## Setting the lattice thermal conductivity at 300 K of Ba2ZnWO6 (Fm-3m) through the pressure

Runs with PBEsol in VASP are to find the pressure at which the lattice thermal conductivity at 300 K of Ba2ZnWO6 (Fm-3m) is 5.95 W/(m K), within 0.09 W/(m K). Choice of setting is restricted to 0, 2, 4 and 8 GPa.

First run at 0 GPa: 4.02 W/(m K). Since the first run already sat at an end of the range and came out too low, the search can only move the other way. 2 GPa gives 4.52 W/(m K). The last two points, joined by a straight line, give about 7.7 GPa. Closest available is 8 GPa, giving 5.91 W/(m K). The target of 5.95 W/(m K) is met within tolerance, so the search stops here.

The runs described above are listed below in the order they were made.

| pressure (GPa) | lattice thermal conductivity at 300 K (W/(m K)) |
|---|---|
| 0 | 4.02 |
| 2 | 4.52 |
| 8 | 5.91 |